The lattice parameter c of AlGa2AsN4 (P-4m2) as a function of pressure

The aim here is to find the pressure that gives AlGa2AsN4 (P-4m2) a lattice parameter c of 9.4084 Å, within 0.0070 Å. I ran the calculations with PBE in SIESTA 5.4.2. Runs can be done at 0, 3, 6, 9 and 12 GPa and at no other setting.

I started at 0 GPa, which gave 9.4882 Å.

The current value is too high. Pressure usually shortens the lattice parameters, so I chose 6 GPa as the next setting. It gave 9.4093 Å.

Since this lies within the tolerance, no further runs were needed. The search took two runs in total.